The task is to find which of 11 crystals of four elements reaches an energy of the first bright exciton of 3.24 eV ±0.08 eV. Candidates are run one by one with HSE06+BSE in VASP. All structures had been relaxed with r2SCAN before these runs.

Each candidate's refractive index at 589 nm with excitons, from earlier calculations:

| candidate | structure | refractive index at 589 nm, with excitons |
|---|---|---|
| SiBPN4 | R3 | 2.025 |
| Sc2SiSnO7 | Cm | 1.987 |
| CuBC4N4 | P-43m | 1.964 |
| Zr2TiGeO8 | I-4 | 2.315 |
| TiZn2SnO6 | R3 | 2.292 |
| YScV2O8 | I-4 | 2.333 |
| Sc2TiSnO7 | Cm | 2.097 |
| YScNb2O8 | I-4 | 2.295 |
| CsAlC2O6 | R-3 | 1.694 |
| Ti2SnPbO6 | I4mm | 2.603 |
| ScZnGaO4 | R3m | 2.014 |

Going by past results for crystals of four elements, those with a higher refractive index at 589 nm with excitons mostly show a lower energy of the first bright exciton, and the candidate is chosen accordingly.

First up: TiZn2SnO6, giving 4.11 eV. Too high. A higher refractive index at 589 nm with excitons should help, so YScV2O8 (2.333) comes next and yields 3.47 eV. Since the value is too high, the next candidate is Ti2SnPbO6, whose refractive index at 589 nm with excitons is higher (2.603). Result: 2.88 eV. Short answer: no hit. If the results so far and the search rule hold, the wanted crystal should have its refractive index at 589 nm with excitons between 2.333 and 2.603, and the untried candidates all lie outside that range. Closest result: YScV2O8 with 3.47 eV.